## Finding the right pressure for a chosen minimum optical phonon frequency in TiPdGe (half-Heusler)

We look for the pressure that gives TiPdGe (half-Heusler) a minimum optical phonon frequency of 222 cm⁻¹, within 2 cm⁻¹. Each run is a PBEsol calculation in Quantum ESPRESSO 7.5. Runs were possible at a fixed set of settings only. These were 0, 5, 10 and 20 GPa.

The first run is at 0 GPa. It gives 208 cm⁻¹. With 10 GPa, the value is 232 cm⁻¹. This setting comes next because the first run, at one end of the range, gave a value that was too low. Only one side was left to try. Draw a straight line through the last two points. It reaches the target near 5.8 GPa. At 5 GPa, the nearest option, the result is 221 cm⁻¹. The value is within the tolerance. No further runs are needed.